Among 10 crystals of space group I4mm that contain nitrogen, I looked for one with a density of states near the Fermi level of 0.44 states/eV per atom, within 0.01 states/eV per atom. I calculated the density of states near the Fermi level with PBE in Quantum ESPRESSO, one candidate at a time.

From earlier calculations I already have the mean nearest-neighbour distance of every candidate. They are listed here:

<table>
<tr><th>candidate</th><th>mean nearest-neighbour distance (Å)</th></tr>
<tr><td>Zr2Nb3C2N3</td><td>2.2237</td></tr>
<tr><td>Zr2V3C2N3</td><td>2.0692</td></tr>
<tr><td>Zr2NbCN2</td><td>2.2458</td></tr>
<tr><td>HfNb2CN2</td><td>2.2029</td></tr>
<tr><td>TiNb2CN2</td><td>2.1538</td></tr>
<tr><td>HfTi2CN2</td><td>2.1210</td></tr>
<tr><td>ZrTiNbN3</td><td>2.1487</td></tr>
<tr><td>Zr2HfCN2</td><td>2.2876</td></tr>
<tr><td>Zr2Ta3C2N3</td><td>2.2197</td></tr>
<tr><td>Nb2VCN2</td><td>2.1194</td></tr>
</table>

Earlier results show that, among crystals of space group I4mm that contain nitrogen, a larger mean nearest-neighbour distance mostly goes with a lower density of states near the Fermi level. This guided which candidate I tried next.

1. The search began with Zr2V3C2N3, which gave a density of states near the Fermi level of 0.69 states/eV per atom.
2. That is too high, so I moved to a crystal with a larger mean nearest-neighbour distance: HfNb2CN2, at 2.2029 Å. It gave 0.30 states/eV per atom.
3. Following a straight line through the last two results leads to a mean nearest-neighbour distance of about 2.1549 Å. I ran TiNb2CN2, the nearest remaining candidate at 2.1538 Å, and obtained 0.41 states/eV per atom.
4. A linear estimate from the last two results points to a mean nearest-neighbour distance of about 2.1404 Å. Among those left, ZrTiNbN3 with 2.1487 Å comes closest, and its result was 0.44 states/eV per atom.

This crystal is the one I was looking for, so the search ends here.